Search over 12 crystals of space group P4/mmm for a Young's modulus of 408.9 GPa, within 10.0 GPa. One PET-MAD-S 1.6 calculation per candidate, run in UPET.

The candidates and their volumes per atom, as found in earlier calculations, are as follows.

| candidate | volume per atom (Å³) |
|---|---|
| TiVC2 | 9.592 |
| Sc2GaN3 | 10.766 |
| Na2ClF | 17.855 |
| InCu2Ag | 15.345 |
| TiInRu2 | 15.527 |
| NaLiCl2 | 19.627 |
| K2ClF | 26.080 |
| CsKClF | 32.851 |
| HfTeF2 | 23.966 |
| Tl2IBr | 35.414 |
| Ba2HfNbO6 | 14.186 |
| Li2ClF | 12.875 |

Earlier results for crystals of space group P4/mmm show that those with a larger volume per atom mostly have a lower Young's modulus. This guides the choice of the next candidate.

1. The search starts at TiInRu2, which gives a Young's modulus of 217.3 GPa.
2. To bring the value up, TiVC2 is chosen for its smaller volume per atom (9.592 Å³). Result: 403.3 GPa.

This crystal meets the target within the tolerance. The search stops here.